Locating a crystal with a chosen minimum direct gap among crystals that contain germanium

Which of 11 crystals that contain germanium has a minimum direct gap of 0.798 eV, within 0.090 eV? We answer this by calculating one candidate at a time with LDA in CP2K 2026.2.

For each candidate, the mean nearest-neighbour distance is known from previous calculations, as listed here.

```
candidate   structure  mean nearest-neighbour distance (Å)
Si2Ge4SnPb        I-4                               2.4411
SiGe7           P-43m                               2.3968
Ge4SnTe5           Cm                               2.8306
MgGeO3           P4mm                               1.8395
Si5GeSn2         Cmm2                               2.4160
ZnGeN2         P2_1/c                               1.8661
Al4GeO8          C2/m                               1.7806
Ca3GeS           Pnma                               2.7577
Zn3SiGe2N6       C2/m                               1.9925
Si3Ge           P-4m2                               2.3462
Y2Ge2O5         P-3m1                               2.2574
```

Among crystals that contain germanium, a larger mean nearest-neighbour distance mostly goes with a smaller minimum direct gap, as earlier results show. We use this to choose which candidate to calculate.

For MgGeO3, the first candidate, the minimum direct gap is 2.675 eV. Since we are above the target, we move to a larger mean nearest-neighbour distance. SiGe7, at 2.3968 Å, gives 0.577 eV. A straight line through the two latest points gives a mean nearest-neighbour distance of about 2.3381 Å. The nearest candidate left is Si3Ge (2.3462 Å), which gives 0.597 eV. The result is below the target. We therefore choose a candidate with a smaller mean nearest-neighbour distance, namely Zn3SiGe2N6 (1.9925 Å), and obtain 1.152 eV. The last two results, on a straight line, point to a mean nearest-neighbour distance of roughly 2.2181 Å. Among those left, Y2Ge2O5 is closest (2.2574 Å). Result: 0.772 eV. This crystal is therefore the one we were looking for, and the search ends after five runs.